Here the question is which crystal among 12 films that contain zinc reaches an electron affinity of 3.688 eV, within 0.050 eV. We calculate the electron affinity candidate by candidate with PBE in GPAW 26.7.0.

The following table shows the mean nearest-neighbour distance for each candidate, as obtained in earlier calculations.

| candidate | crystal structure | film | mean nearest-neighbour distance (Å) |
|---|---|---|---|
| SrZn2As2(11-20) | P-3m1 | 8.5 Å | 2.625 |
| ZnHgS2(11-20) | R3m | 6.0 Å | 2.353 |
| ZnHgSeS(11-20) | R3m | 8.3 Å | 2.398 |
| MgZn2O3(010) | Imm2 | 19.6 Å | 1.968 |
| MgZn2CdO4(11-20) | P3m1 | 5.0 Å | 1.949 |
| ZnCd2Se3(100) | I-4m2 | 8.5 Å | 2.537 |
| NaZnSb(100) | P4/nmm | 8.9 Å | 2.847 |
| ZnCdSe2(11-20) | P3m1 | 10.5 Å | 2.499 |
| Zn2SeS(10-10) | P6_3mc | 3.4 Å | 2.295 |
| ZnCd2TeSe2(11-20) | P3m1 | 4.4 Å | 2.538 |
| ZnHg2SeS2(11-20) | P3m1 | 8.3 Å | 2.449 |
| MgZnF4(100) | P-42_1m | 9.5 Å | 1.989 |

Since earlier results for films that contain zinc show that those with a larger mean nearest-neighbour distance mostly have a smaller electron affinity, we let the mean nearest-neighbour distance guide our choice.

The first candidate is MgZn2CdO4(11-20), and the calculation gives 4.269 eV. Since we are above the target, the next candidate should have a larger mean nearest-neighbour distance. We choose ZnHgS2(11-20), whose mean nearest-neighbour distance is 2.353 Å, and get 4.364 eV. Against our expectation, the result for ZnHgS2(11-20) moved away from the target, a reminder that the mean nearest-neighbour distance is only a rough guide. The search continues. Because the value is above the target, we look for a larger mean nearest-neighbour distance and take SrZn2As2(11-20) (2.625 Å). Its result is 3.106 eV. A straight line through the last two results puts the target at a mean nearest-neighbour distance of about 2.499 Å. Of the candidates left, ZnCdSe2(11-20) is closest, at 2.499 Å. It gives 4.213 eV. From the last two results, a linear estimate gives a mean nearest-neighbour distance of roughly 2.559 Å. Among the candidates left, ZnCd2TeSe2(11-20) is nearest with 2.538 Å. The result is 3.671 eV. This crystal is therefore the one we were looking for, and the search ends here.